We look for the biaxial strain in the (001) plane that brings the minimum optical phonon frequency of AlRu (CsCl type) to 334 cm⁻¹ (tolerance 2 cm⁻¹), calculating with revTPSS in VASP 6.6.1. Only the settings -2.4, -1.2, +1.2 and +2.4 % are available for runs.

The search begins at −2.4 %, with a result of 338 cm⁻¹. +1.2 % is tried next and gives 316 cm⁻¹. It was the only direction left, because the first run used an extreme setting and its value was too high.

A linear estimate from the last two points puts the target near −1.7 %. We run at −1.2 %, the closest setting, and get 333 cm⁻¹. The result lies within the tolerance, and the search ends after three runs.